# Which of the point defects in crystals that contain tantalum came closest to the wanted change in volume per atom

Which of 11 point defects in crystals that contain tantalum had a change in volume per atom of 3.02 %, within 0.20 %? To find out, we calculated the change in volume per atom of one candidate at a time, using rVV10 in the unnamed plane-wave code. The distance to the site's neighbours of each candidate was already known from earlier calculations. We listed these values in the table below.

```
candidate,crystal structure,defect,mean distance to neighbours (Å)
Hf2TiTaSe8,C2/m,"Sb-doped, cell of 36 atoms",2.8592
TaSn2Se4S2,P3m1,"Cl-doped, cell of 36 atoms",2.8556
TaWSe3S,P3m1,"Sb-doped, cell of 24 atoms",2.7079
Ta2W2Te3Se2S3,P3m1,25% Bi,3.1419
TaMo4Se10,P1,"V-doped, cell of 30 atoms",2.5315
TaSe2,R3m,6.25% P,2.4713
TaWMoS6,P3m1,"N-doped, cell of 36 atoms",2.0355
TaS2,R-3m,"In-doped, cell of 24 atoms",2.5962
Ta2W2TeS7,P3m1,"Al-doped, cell of 48 atoms",2.7091
Ta2Sn3Se10,C2/m,"Bi-doped, cell of 30 atoms",2.9178
TaW3Te4Se4,P3m1,"Sb-doped, cell of 36 atoms",2.8036
```

We used a trend seen in earlier results for point defects in crystals that contain tantalum: those with a larger distance to the site's neighbours mostly had a larger change in volume per atom. This guided which candidate we picked. As the first candidate we took N-doped TaWMoS6. The result was -0.81 %. We were below the target. Following the rule of thumb, we tried Sb-doped TaWSe3S, whose distance to the site's neighbours of 2.7079 Å is larger. The result was 4.09 %. A straight line through the last two results put the target at a distance to the site's neighbours of about 2.5611 Å. Of the candidates left, V-doped TaMo4Se10 came nearest (2.5315 Å), and it gave -0.19 %. The result was below the target. We therefore picked In-doped TaS2, with a larger distance to the site's neighbours of 2.5962 Å, and got 3.04 %. The value lay within the tolerance, so this crystal was the one, and the search was complete after four runs.